Maximum atomic spin moment across films with (110) faces that contain gold: finding a match to the target

Among 10 films with (110) faces that contain gold, I looked for one with a maximum atomic spin moment of 0.570 μB (within 0.100 μB), calculating the candidates one after another with PBE in VASP 6.6.1. Earlier calculations already give the mean nearest-neighbour distance for every candidate, as listed here:

\begin{tabular}{lrrr}
\hline
candidate & crystal structure & film & mean nearest-neighbour distance (Å) \\
\hline
NiAu(110) & P4/mmm & 10.4 Å & 2.631 \\
Ni2AuIr(110) & Pmmm & 6.5 Å & 2.552 \\
Ni2AuPt(110) & – & 8 Å, Au at the surface & 2.584 \\
VAu4(110) & I4/m & 13.8 Å & 2.814 \\
MnCo2Au(110) & Pmm2 & 4.3 Å & 2.419 \\
Fe2CoAu(110) & Pmmm & 4.3 Å & 2.435 \\
Mn2NiAu(110) & P4/mmm & 4.2 Å & 2.514 \\
Ti2Cu5Au3(110) & – & 10 Å, Ti at the surface & 2.665 \\
NiAu2Pd(110) & P4/mmm & 4.1 Å & 2.639 \\
Zn2CoAu(110) & P4/mmm & 4.4 Å & 2.500 \\
\hline
\end{tabular}

Among films with (110) faces that contain gold, earlier results indicate that a larger mean nearest-neighbour distance usually goes with a smaller maximum atomic spin moment. That trend is used to guide the search.

Starting with Fe2CoAu(110), the calculation gives 2.843 μB. As the result lies above the target, the search continues with NiAu(110), where the mean nearest-neighbour distance is larger at 2.631 Å, and obtains 0.512 μB. This is the crystal we were looking for, so the search stops here.